What we set out to find was the biaxial strain in the (11-20) plane that brought the volume per atom of ScInN2 (R-3m) to 12.82 Å³ within 0.03 Å³, using PET-OMat-S calculations in UPET. Only the settings 0, +1, +2 and +3 % are admissible for the calculations.

We opened with a run at 0 %. It returned 12.28 Å³. Since stretching a crystal usually gives it more volume, and our value was too low, we went to +1 % next. It came out at 12.45 Å³. A straight line through the last two runs reached the target at about +3.2 %. The nearest setting available was +3 %, and it gave 12.83 Å³. That was within the tolerance, so we stopped there.